The question addressed here is which of 14 crystals that contain silver reaches a band gap of 1.11 eV, allowing a deviation of 0.10 eV. Candidates were calculated singly with mBJ in VASP. The crystal structures used here had previously been relaxed with r2SCAN. Each candidate is listed below together with its known mean atomic mass.

| candidate | mean atomic mass (u) |
|---|---|
| InAgSe2 (I-42d) | 95 |
| MgAg2HgAs2S6 (P1) | 65 |
| LaAgPbTeO6 (F-43m) | 68 |
| CsRbAgBiF6 (F-43m) | 65 |
| CaAgAs (P6_3/mmc) | 74 |
| Ag4SeSO8 (F222) | 48 |
| Ag2GePbS4 (Ama2) | 78 |
| Mg4Ga2Ag2Se3S5 (P1) | 53 |
| Ag3AsSe3 (R3c) | 91 |
| AlAgTeS (C2) | 74 |
| ZnAg2GeTe2Se2 (P1) | 96 |
| AlAgHg2Se4 (I-42m) | 106 |
| Mg2Ag4GeSnSe8 (C2) | 81 |
| GaAg2BiO4 (P-3m1) | 70 |

In earlier results for crystals that contain silver, crystals with a higher mean atomic mass have mostly shown a smaller band gap. This observation is used to choose among the candidates.

Starting with CsRbAgBiF6, the result is 4.05 eV. To lower the result, a candidate with a higher mean atomic mass is needed. AlAgHg2Se4, at 106 u, gives 0.95 eV. As the result falls short of the target, the search moves to a lower mean atomic mass. The next candidate, ZnAg2GeTe2Se2 (96 u), yields 0.98 eV. To raise the result, a candidate with a lower mean atomic mass is needed. InAgSe2, at 95 u, gives 1.01 eV. The result falls within the tolerance, so this crystal is the one that was looked for, and the search ends after four runs.